Question: which of 11 crystals that contain zinc reaches a minimum direct gap of 4.388 eV, within 0.100 eV? Candidates are taken one by one and calculated with r2SCAN+rVV10 in VASP 6.6.1. Before these calculations, the structures had been relaxed with PBE. The table below gives the known mean atomic mass of each candidate.

| candidate | mean atomic mass (u) |
|---|---|
| Zn4TeSe2S (P3m1) | 72 |
| InGaZnO4 (R3m) | 45 |
| Ba3Mg2ZnB3O9F3 (R3) | 36 |
| Zn3CdTe3S (Pmm2) | 90 |
| ZnSnO3 (R3c) | 46 |
| ZnCdTeSe (P3m1) | 96 |
| Mg3ZnO4 (Pm-3m) | 25 |
| MgZnO2 (R3m) | 30 |
| Mg7ZnO8 (P2/m) | 23 |
| ZnHgS2 (R3m) | 83 |
| Zn2TeSe (P3m1) | 84 |

For crystals that contain zinc, earlier results suggest that mean atomic mass and minimum direct gap move in opposite directions: a higher mean atomic mass usually means a smaller minimum direct gap. This is how the candidates are chosen.

1. First calculated: InGaZnO4, giving 1.506 eV.
2. Below the target. Next is Mg3ZnO4, with a mean atomic mass of 25 u, which is lower. The calculation gives 3.924 eV.
3. Since the value lies below the target, we take Mg7ZnO8, whose mean atomic mass is lower at 23 u. Its result is 4.346 eV.

That is within tolerance: Mg7ZnO8 gives 4.346 eV. The search is finished after three runs.